The question is which of 11 crystals that contain gallium has a refractive index at 193 nm within 0.04 of 2.53. Calculations with r2SCAN in VASP 6.6.1 are made for one candidate after another. Earlier calculations provide the band gap of the candidates. The following table summarises them.

| candidate | structure | band gap (eV) |
|---|---|---|
| Ga2TeS2 | I4_1md | 2.469 |
| GaInS2 | I4/mcm | 0.000 |
| GaN | zinc blende | 2.119 |
| Ga4InAg3S8 | P4/m | 0.507 |
| AlGa4In3N8 | Pm | 1.146 |
| GdGaO3 | cubic perovskite | 2.832 |
| AlGa4In3Sb8 | Pm | 0.000 |
| AlGaTeSeS | Cc | 2.268 |
| Ga3InS6 | P1 | 2.276 |
| ScGa3N4 | P-43m | 2.759 |
| Mg4GaInAg2S8 | Amm2 | 2.443 |

Within crystals that contain gallium, earlier results show a trend. Those whose band gap is larger mostly have a refractive index at 193 nm that is higher. This trend guides which candidate is taken next.

The search starts with Mg4GaInAg2S8, which gives 2.68. Since the result is too high, AlGaTeSeS is chosen next for its smaller band gap of 2.268 eV. It yields 2.09. A result that is too low calls for a larger band gap. The candidate Ga3InS6 has 2.276 eV. It yields 2.51. After three runs, Ga3InS6 is found to meet the target, with 2.51.